Biaxial strain in the (100) plane as a control on the minimum direct gap of In8TeSe6S (Cm)

This section traces a search for the biaxial strain in the (100) plane at which the minimum direct gap of In8TeSe6S (Cm) equals 0.69 eV, within 0.03 eV, based on r2SCAN+D3(BJ) calculations performed in the unnamed plane-wave code. It should be kept in mind that the calculations were restricted to -1.6, -0.8, 0, +0.8 and +1.6 %.

A first calculation at +1.6 % gives a value of 0.55 eV. A value that is too low at the very end of the range leaves only one direction open. The search accordingly moves to 0 %, where the result is 0.83 eV. A straight line through the last two runs reaches the target at about +0.80 %. The nearest available setting is +0.8 %, which gives 0.69 eV. This meets the target of 0.69 eV within the tolerance, which concludes the search after three runs.